The goal is a formation energy of −2.490 eV/atom, within 0.050 eV/atom, among 11 crystals that contain cadmium. We calculate candidates one by one with PBEsol in VASP 6.6.1.

The known mean atomic mass of every candidate appears in the following table.

\begin{tabular}{lr}
\hline
candidate & mean atomic mass (u) \\
\hline
Cd3GeS4 (R3m) & 67 \\
LiLaCdAs2 (Pmmm) & 82 \\
Ca3Tl2Cd (P-3m1) & 107 \\
Cd4Te2SeS (P4/mmm) & 102 \\
Mg3Zn2CdTe6 (Cm) & 90 \\
Zn3CdSn2O8 (Pm) & 48 \\
Mg7CdO8 (P3m1) & 26 \\
Mg2CdHg2Te5 (C222\_1) & 120 \\
Mg2BeCd2Te5 (R3m) & 92 \\
Cd2Hg3Te2Se3 (R3m) & 132 \\
CdHg2SnTe4 (Pmmm) & 143 \\
\hline
\end{tabular}

Earlier results for crystals that contain cadmium show that those with a higher mean atomic mass mostly have a higher formation energy. We use this to guide the choice.

We start with Cd2Hg3Te2Se3, which gives −0.281 eV/atom.

Too high, so we pick Mg7CdO8, with a lower mean atomic mass of 26 u, and get −2.479 eV/atom.

This crystal matches the target of −2.490 eV/atom, and the search ends.